Among 9 crystals that contain carbon, a crystal is sought whose shear modulus equals 126.68 GPa, within 5.00 GPa. Each candidate is calculated in turn with PET-MAD-S 1.6 in UPET. Earlier calculations give the formation energy of each candidate, as listed below.

| candidate | structure | formation energy (eV/atom) |
|---|---|---|
| Si5Ge2C3 | C2 | 0.1440 |
| TiNbCN | C2/m | −1.2719 |
| Ta2NbWC4 | R3m | −0.4885 |
| HfNbSiC | R3m | −0.6735 |
| Ge2Pb9C | P3m1 | 0.5318 |
| Hf2WCN2 | P3m1 | −1.0088 |
| Ge7C | Amm2 | 0.4042 |
| HfTaAlC | P-3m1 | −0.6919 |
| Hf2Ta3C5 | R-3m | −0.9019 |

Guided by earlier results for crystals that contain carbon, in which a higher formation energy mostly came with a lower shear modulus, the search picks its candidates accordingly. As a starting point, Ge7C is calculated, giving a shear modulus of 41.55 GPa. This is too low, so a crystal with a lower formation energy comes next: Ta2NbWC4, whose formation energy is −0.4885 eV/atom. It gives 143.82 GPa. A higher formation energy is needed after this high result, and Si5Ge2C3, at 0.1440 eV/atom, is calculated next, giving 106.61 GPa. The search ended without a match. Based on the results gathered and the rule that guided the search, the wanted crystal was expected to have a formation energy between −0.4885 eV/atom and 0.1440 eV/atom, yet none of the untried candidates fell within that range. The closest result was that of Ta2NbWC4, at 143.82 GPa.